Determination of the pressure that yields a prescribed lattice parameter a in NiSi2 (fluorite)

A sequence of runs with r2SCAN in the unnamed plane-wave code is carried out to identify the pressure at which the lattice parameter a of NiSi2 (fluorite) equals 5.212 Å within 0.009 Å. The settings considered here are restricted to 0, 5, 10, 15 and 20 GPa.

The first run, at 0 GPa, yields 5.386 Å.

It is known that pressure usually shortens the lattice parameters. With the current value too high, the calculation was therefore repeated at 10 GPa, which yielded 5.290 Å.

A linear estimate from the last two runs places the target near 18.1 GPa. The closest setting available is 20 GPa, and it yields 5.214 Å.

The result is therefore sufficiently close to the target of 5.212 Å, and no further runs were needed.

A complete list of the runs, arranged chronologically, is given in the following table.

```json
[
  {"pressure (GPa)": 0, "a (Å)": 5.386},
  {"pressure (GPa)": 10, "a (Å)": 5.290},
  {"pressure (GPa)": 20, "a (Å)": 5.214}
]
```